## Which of the crystals of four elements has the wanted band gap

Among 13 crystals of four elements, one with a band gap of 1.63 eV, within 0.10 eV, is wanted. Calculations with WC in Quantum ESPRESSO 7.5 treat one candidate at a time. Before these calculations, the structures were relaxed with PBEsol. The table below lists the mean atomic masses of the candidates, which are already known.

```
candidate          mean atomic mass (u)
Zn3Hg2Te3S2 (Cm)                 104.42
ZrTiVN (P-6m2)                    51.01
VGaPb2O6 (P4/mmm)                 63.11
Li2NbBiO6 (R3)                    41.18
Al7As2P3N2 (Cm)                   32.83
Mg2HfSiO6 (Cc)                    35.12
TiMn2BiO6 (R3)                    46.27
Y2ScGaN4 (P-42m)                  43.56
NaLaTa2O6 (Fm-3m)                 61.98
Y2AlIn2N5 (R-3m)                  50.45
Hf2TiTaO8 (P2)                    59.48
Rb2KNaS6 (Cm)                     42.54
LaYMgO4 (I4mm)                    45.16
```

Among crystals of four elements, a higher mean atomic mass has in earlier results mostly gone together with a smaller band gap. The search draws on this tendency.

Starting with VGaPb2O6, we obtain 0.00 eV. The result falls short of the target. We therefore turn to Li2NbBiO6, whose mean atomic mass of 41.18 u is lower. Its value is 1.56 eV. The tolerance is satisfied. The search ends with this crystal.